The question for Sc3HfN4 (Pm-3m) is which strain along [001] under uniaxial stress gives a volume per atom of 11.73 Å³ within 0.02 Å³. Runs with RPBE in VASP settle it. The available runs cover -1.5, 0, +1.5 and +3 % and no other settings.

Starting from +1.5 %, the calculation returns 11.83 Å³. The value so far is too high. Since stretching a crystal usually gives it more volume, the next run moves to -1.5 %. It gives 11.63 Å³.

A straight line through the last two runs reaches the target at about 0.0 %. The nearest available setting is 0 %, which gives 11.73 Å³. The result is close enough to 11.73 Å³, and no further runs are needed.